The biaxial strain in the (100) plane is to be found at which K2PdCl4 (P4/mmm) has a minimum direct gap of 2.853 eV, within 0.004 eV. Calculations are done with HSE06 in PySCF. The geometries used here come from an earlier relaxation with r2SCAN. Calculations are possible at 0, +1.2, +2.4 and +3.6 % and at no other setting.

The first run is made at +2.4 %. Result: 2.903 eV.

The value is too high, and the direction to go is not yet clear. A second run at +1.2 % gives 2.878 eV.

A straight line through the last two runs reaches the target at about 0.0 %. The nearest available setting, 0 %, gives 2.855 eV.

This is close enough to the target. The search was completed in three runs.